The aim is to find which of 8 crystals of space group P3m1 has a mean nearest-neighbour distance of 2.5916 Å, within 0.0200 Å. The mean nearest-neighbour distance is calculated with PET-OMAD-S in UPET, one candidate at a time. The mean atomic mass of each candidate is already known and is listed in the table below.

<table>
<tr><th>candidate</th><th>mean atomic mass (u)</th></tr>
<tr><td>GaInAs2N4</td><td>48.80</td></tr>
<tr><td>Ga3In4BSb8</td><td>103.33</td></tr>
<tr><td>Al3Ga2BP6</td><td>34.75</td></tr>
<tr><td>Si2Ge2PbC</td><td>70.11</td></tr>
<tr><td>Zn2CdO3</td><td>48.53</td></tr>
<tr><td>Ge2Pb</td><td>117.49</td></tr>
<tr><td>ZrTiNbN3</td><td>45.67</td></tr>
<tr><td>MgZn2HgO4</td><td>52.46</td></tr>
</table>

Among crystals of space group P3m1, a higher mean atomic mass has mostly gone with a larger mean nearest-neighbour distance in earlier results, and the search makes use of this. Starting with Si2Ge2PbC, the search obtains a mean nearest-neighbour distance of 2.2740 Å. This is too low, so the next candidate should have a higher mean atomic mass: Ga3In4BSb8, with 103.33 u. It gives 2.5827 Å. This crystal meets the target of 2.5916 Å within the tolerance, and the search ends after two runs.